### Which of the point defects in crystals that contain niobium has the wanted change in volume per atom

The task is to pick from 9 point defects in crystals that contain niobium the one whose change in volume per atom is -0.89 %, to within 0.20 %. Each candidate in turn is calculated with BEEF-vdW, using VASP. From earlier calculations, the candidates have these distances to the site's neighbours:

```json
[
  {"candidate": "TiNb2Mo3", "crystal structure": "P4/mmm", "defect": "Hf-doped, cell of 24 atoms", "mean distance to neighbours (Å)": 2.827},
  {"candidate": "Nb", "crystal structure": "bcc", "defect": "Pt-doped, cell of 32 atoms", "mean distance to neighbours (Å)": 2.866},
  {"candidate": "LiNbO3", "crystal structure": "R3c", "defect": "Sb-doped, cell of 40 atoms", "mean distance to neighbours (Å)": 2.273},
  {"candidate": "CaNbPd6", "crystal structure": "P4/mmm", "defect": "Mg-doped, cell of 32 atoms", "mean distance to neighbours (Å)": 2.887},
  {"candidate": "NbN", "crystal structure": "WC type", "defect": "Ge-doped, cell of 36 atoms", "mean distance to neighbours (Å)": 2.372},
  {"candidate": "Nb2Si3C5", "crystal structure": "P3m1", "defect": "N-doped, cell of 40 atoms", "mean distance to neighbours (Å)": 1.991},
  {"candidate": "Nb2C", "crystal structure": "CdI2 type", "defect": "Ge-doped, cell of 27 atoms", "mean distance to neighbours (Å)": 2.414},
  {"candidate": "NbAlCo2", "crystal structure": "Heusler", "defect": "Ni-doped, cell of 32 atoms", "mean distance to neighbours (Å)": 2.596},
  {"candidate": "NbAl5Ni2", "crystal structure": "I4/mmm", "defect": "Fe-doped, cell of 32 atoms", "mean distance to neighbours (Å)": 2.579}
]
```

In point defects in crystals that contain niobium, a larger distance to the site's neighbours tends to come with a smaller change in volume per atom. Earlier results show this, and it steers the next pick.

The first candidate is Ni-doped NbAlCo2. Its change in volume per atom comes out as 0.23 %.

The value is too high. Next comes Hf-doped TiNb2Mo3, whose distance to the site's neighbours is larger, at 2.827 Å. It gives 0.68 %.

The result for Hf-doped TiNb2Mo3 moved away from the target, against the rule of thumb. So distance to the site's neighbours is not all that counts. The search goes on. Since the value is too high, the next candidate has a larger distance to the site's neighbours. That is Mg-doped CaNbPd6, with 2.887 Å. Its result is -1.39 %.

The last two results, joined by a straight line, point to a distance to the site's neighbours of about 2.873 Å. Nearest among the remaining crystals is Pt-doped Nb, with 2.866 Å. Its result is -0.81 %.

This is the crystal we looked for.